The question here is which of 14 tellurium-doped crystals has a gap between filled and empty levels of 4.47 eV, within 0.20 eV. The gap between filled and empty levels is calculated with HSE06 in the unnamed code, one candidate at a time.

For each candidate the distance to the site's neighbours is already known from earlier calculations. These values are collected below.

| candidate | crystal structure | defect | mean distance to neighbours (Å) |
|---|---|---|---|
| PbTiO3 | P4mm | Te-doped, cell of 40 atoms | 2.063 |
| SnS2 | Fd-3m | Te-doped, cell of 48 atoms | 2.849 |
| HfO2 | P4_2/nmc | Te-doped, cell of 48 atoms | 2.147 |
| WO3 | P4/ncc | Te-doped, cell of 32 atoms | 1.881 |
| ZnIn2SnAs4 | I-42m | Te-doped, cell of 32 atoms | 2.841 |
| SiO2 | I-42d | Te-doped, cell of 24 atoms | 1.946 |
| InSb | wurtzite | Te-doped, cell of 36 atoms | 2.951 |
| Mo3Se4 | R-3 | Te-doped, cell of 28 atoms | 2.719 |
| MgSnAsP | I2_12_12_1 | Te-doped, cell of 32 atoms | 2.831 |
| ZnAg2SnS4 | I-42m | Te-doped, cell of 32 atoms | 2.724 |
| Na2Ge3P3 | C2/m | Te-doped, cell of 48 atoms | 2.702 |
| CaF2 | fluorite | Te-doped, cell of 24 atoms | 2.543 |
| GeSe2 | I-42d | Te-doped, cell of 48 atoms | 2.561 |
| ZnGeSb2 | I-42d | Te-doped, cell of 32 atoms | 2.742 |

For tellurium-doped crystals, a larger distance to the site's neighbours mostly goes with a smaller gap between filled and empty levels, as earlier results show. We use this to choose among the candidates.

Starting with Te-doped GeSe2, we obtain 2.49 eV.

This is too low, so we turn to a crystal with a smaller distance to the site's neighbours: Te-doped HfO2, with 2.147 Å. It gives 4.61 eV.

It matches the target of 4.47 eV, and the search stops with this crystal.